## Finding the biaxial strain in the (0001) plane at which In3SbP2 (P3m1) reaches a set mean nearest-neighbour distance

Target: a mean nearest-neighbour distance of 2.5876 Å, within 0.0010 Å, for In3SbP2 (P3m1). Setting varied: biaxial strain in the (0001) plane. Method: PBEsol in GPAW 26.7.0. Only the settings -2, -1, 0, +1 and +2 % can be computed.

A first calculation at -2 % returns 2.5693 Å. So far the result is too low. Because stretching a crystal usually moves its atoms apart, the search moves to 0 %. The result there is 2.5819 Å. The linear estimate from the last two runs is about +0.9 %. The closest setting available is +1 %, which gives 2.5880 Å. This matches the target within the tolerance. The search ends here, after three runs.